The question to be answered is which of 8 films that contain sulfur has an electron affinity of 3.58 eV, within 0.05 eV. The electron affinity is calculated for one candidate at a time with LDA in CP2K. Before the values were computed, the structures were relaxed with HSE06.

The table below lists the band gap of the candidates, taken from earlier calculations.

| candidate | crystal structure | film | band gap (eV) |
|---|---|---|---|
| AlAgHg2S4(100) | I-42m | 11.5 Å | 1.10 |
| Bi2SO2(100) | Pnnm | 3.8 Å | 1.43 |
| Zn3HgS4(11-20) | P3m1 | 7.7 Å | 1.81 |
| Ag2SnSeS2(100) | Cmc2_1 | 12.2 Å | 0.80 |
| Zn2Cd3Te3S2(11-20) | R3m | 4.3 Å | 2.24 |
| YS2(010) | C2/m | 6.4 Å | 1.42 |
| Cd3Hg2SeS4(100) | I-4m2 | 8.3 Å | 0.92 |
| Mg2CdSeS2(010) | Cmc2_1 | 10.7 Å | 2.17 |

Earlier results for films that contain sulfur show that those with a larger band gap mostly have a smaller electron affinity. This is used to guide the choice of the next candidate.

The search is begun with Zn3HgS4(11-20), for which 4.30 eV is obtained. A value above the target calls for a crystal with a larger band gap. The choice falls on Zn2Cd3Te3S2(11-20) (2.24 eV), which yields 3.58 eV. The search is concluded here, as this crystal gives the required value.